Search for a given density among crystals that contain nickel

The aim is to identify, among 11 crystals that contain nickel, a crystal whose density is 10.479 g/cm³ within 0.200 g/cm³. Calculations with PBEsol in Quantum ESPRESSO are performed on one candidate at a time. The table below gives the mean atomic mass, known in advance, for every candidate.

```
candidate           mean atomic mass (u)
CoNi3Si4 (Pm)                         43
TaAlNi (Cmmm)                         89
AlNiAgPt (Pmmm)                       97
MnNiPd2 (Pmm2)                        82
Al2NiCu (P4/mmm)                      44
Ni2Si (I4/mmm)                        48
Fe2Ni (Cmme)                          57
NiAu2PdSn4 (P-3m1)                   129
MnNi2Sb (P4/mmm)                      74
CoNiSi4 (R-3m)                        38
Fe2Co2NiPt (Amm2)                     81
```

Prior results for crystals that contain nickel suggest that the density is mostly higher where the mean atomic mass is higher, and the search makes use of this relation. The search begins with Al2NiCu, for which the calculation gives 5.958 g/cm³. As the result is too low, AlNiAgPt is chosen next, its mean atomic mass of 97 u being higher. It produces 11.707 g/cm³. According to a straight line through the two most recent results, the target corresponds to a mean atomic mass of about 86 u. The candidate closest to this value is TaAlNi, with 89 u, and it produces 10.445 g/cm³. With this value the search is complete, as this crystal meets the requirement.